Finding the biaxial strain in the (100) plane at which the density of CoNi3Pt2 (Cm) is 14.11 g/cm³, within 0.01 g/cm³, took several PBEsol calculations in VASP 6.6.1, which I describe below. Runs are possible only at 0, +0.8, +1.6 and +2.4 %, so that is the set of settings to choose from.

The first setting was +2.4 %, with a result of 13.96 g/cm³.
The value so far was too low, and since stretching a crystal usually lowers its density, the next setting had to lie on the side that corrects this. I chose +1.6 %, which gave 14.03 g/cm³.
A linear estimate from the last two runs gives roughly +0.69 %, and since +0.8 % is the nearest available setting, I ran that and obtained 14.11 g/cm³.
Since this lies within the tolerance, the search was complete after three runs.

For reference, the table below lists every run from above in the order it was done.

```
strain (%)  density (g/cm³)
2.4                   13.96
1.6                   14.03
0.8                   14.11
```